**Biaxial strain in the (11-20) plane required for a specified density in LaCeH6 (R-3m)**

Objective: find the biaxial strain in the (11-20) plane at which the density of LaCeH6 (R-3m) reaches 6.210 g/cm³, within 0.010 g/cm³. Method: PBEsol calculations in VASP. The set of permitted settings is -3.6, -2.4, -1.2 and 0 %. Runs outside this set are not possible.

Starting at 0 %, the calculation gives 5.916 g/cm³. The current value is too low. Since stretching a crystal usually lowers its density, the next run uses -1.2 %. It gives 6.015 g/cm³. The last two runs, joined by a straight line, give an estimate of about -3.6 %. The next run is at -3.6 %, the nearest setting available, and gives 6.213 g/cm³. The target of 6.210 g/cm³ is met within tolerance, and the search stops here.